The aim is to find, among 10 crystals that contain tin, one with a bulk modulus of 70 GPa, within a tolerance of 3 GPa. The calculations use PET-OMat-S in UPET and are done one candidate at a time. Earlier calculations give the volume per atom for every candidate, as shown in the following table.

\begin{tabular}{lr}
\hline
candidate & volume per atom (Å³) \\
\hline
Sn5Se4S (R-3m) & 27.192 \\
TiSn3Se2S6 (C2) & 24.309 \\
Si5Sn (P3m1) & 22.683 \\
CoCuAgSn (Pmmm) & 15.280 \\
Ca3Y3Sn2 (Pmmm) & 29.899 \\
Si4GeSn (P-1) & 23.080 \\
CuPd5Sn2 (Pmm2) & 16.100 \\
MgSnTeSe (R3m) & 27.367 \\
Si5GeSnC (Amm2) & 18.472 \\
Sn4Te3S5 (R3m) & 28.269 \\
\hline
\end{tabular}

In earlier results for crystals that contain tin, the bulk modulus was mostly lower when the volume per atom was larger. The next candidate is chosen with this in mind.

1. First we calculate Ca3Y3Sn2, which gives 37 GPa.
2. Since the value falls short of the target, TiSn3Se2S6 was taken next because of its smaller volume per atom of 24.309 Å³. The result is 37 GPa.
3. The value lies below the target. The next candidate, Si5GeSnC, has a smaller volume per atom of 18.472 Å³ and yields 78 GPa.
4. The value is too high, which points to a larger volume per atom. The next choice, Si5Sn at 22.683 Å³, yields 74 GPa.
5. The result lies above the target, so the search moves to a larger volume per atom. Si4GeSn, at 23.080 Å³, gives 71 GPa.

That matches the target of 70 GPa, so this crystal is the one sought.